Finding the biaxial strain in the (0001) plane at which Ti (hcp) reaches a target volume per atom

The volume per atom of Ti (hcp) depends on the biaxial strain in the (0001) plane. Using GFN1-xTB in tblite, we search for the setting that brings it to 17.795 Å³, within 0.020 Å³. Only the settings -2.4, -1.6, -0.8 and 0 % can be used in the calculations.

A first calculation is made at 0 %. The result is 18.259 Å³.
It is known that stretching a crystal usually gives it more volume. With the present value too high, the search therefore continues with −1.6 %, and the result is 17.948 Å³.
According to a straight line through the last two points, the target lies at roughly −2.39 %. At −2.4 %, the nearest available setting, the value is 17.793 Å³.
The result falls within the tolerance, and the search stops after three runs.